### Search over strain along [11-20] under uniaxial stress for a target density in KLiNb2Se4 (P-3m1)

This section follows a search for the strain along [11-20] under uniaxial stress that brings the density of KLiNb2Se4 (P-3m1) to 5.642 g/cm³, with a tolerance of 0.004 g/cm³, based on PBEsol runs in GPAW. Runs are available at 0, +1, +2 and +3 % and at no other settings, which means the setting in question can only be one of these.

The first run, at 0 %, gives 5.729 g/cm³. It is known that stretching a crystal usually lowers its density. With the current value too high, this pointed the search toward +1 %, and the run there gave 5.699 g/cm³. A straight line through the last two runs reaches the target at about +2.9 %, so the nearest available setting, +3 %, is taken next and gives 5.643 g/cm³. This satisfies the tolerance, and the search is complete.